Finding the biaxial strain in the (100) plane that gives ZrHfCl8 (P2) the desired density

This section follows a search for the biaxial strain in the (100) plane that brings the density of ZrHfCl8 (P2) to 3.35 g/cm³, with a tolerance of 0.01 g/cm³, based on PBE+D3(BJ) runs in GPAW. Runs are available at -1, 0, +1 and +2 % and at no other settings, which means the setting in question can only be one of these.

At 0 %, the first value obtained is 3.37 g/cm³. It is known that stretching a crystal usually lowers its density. With the current value too high, this pointed the search toward +2 %, and the run there gave 3.27 g/cm³. With the target enclosed by the runs at 0 % and +2 %, the calculation is repeated at +1 %, in between, yielding 3.32 g/cm³. The settings 0 % and +1 % sit next to each other and their results enclose 3.35 g/cm³, but both fall outside the tolerance. Of the two, 0 % comes closest, at 3.37 g/cm³. A straight line drawn between the results meets the target at roughly +0.4 %.